# Finding the pressure that gives Si2GeO6 (C222) a chosen density

We want to know at which pressure the density of Si2GeO6 (C222) comes to 3.015 g/cm³, allowing a deviation of 0.010 g/cm³. Calculations with PBEsol in GPAW 26.7.0 give the answer. The runs can only be made at the following settings: 0, 3, 6 and 9 GPa.

The search begins with a run at 3 GPa, which gives 2.863 g/cm³. To correct a value that is too low, we use the fact that pressure raises the density. This leads to 6 GPa, and the run gives 2.937 g/cm³.

From the last two runs, a linear estimate gives about 9.2 GPa. The run at 9 GPa, the nearest setting available, yields 3.016 g/cm³. Since this is close enough to 3.015 g/cm³, the search is complete.